### Finding the biaxial strain in the (001) plane that gives KLaZr2O6 (Pmma) the density I want

The question is at which biaxial strain in the (001) plane the density of KLaZr2O6 (Pmma) reaches 5.283 g/cm³, within 0.010 g/cm³, and PBE calculations in VASP are used to find it. Runs are only possible at -1.5, -0.75, 0, +0.75 and +1.5 %, so the answer has to come from one of those settings.

Starting at -1.5 %, the calculation yields 5.440 g/cm³.

The value so far is too high, and since stretching a crystal usually lowers its density, the next setting to try is 0 %, which gives 5.332 g/cm³.

A straight line through the last two runs reaches the target at about +0.68 %. The nearest available setting is +0.75 %, which gives 5.280 g/cm³.

That falls within the tolerance, so no further runs are needed.

All of the runs mentioned so far are collected below, in the order in which they were made.

| strain (%) | density (g/cm³) |
|---|---|
| -1.5 | 5.440 |
| 0 | 5.332 |
| 0.75 | 5.280 |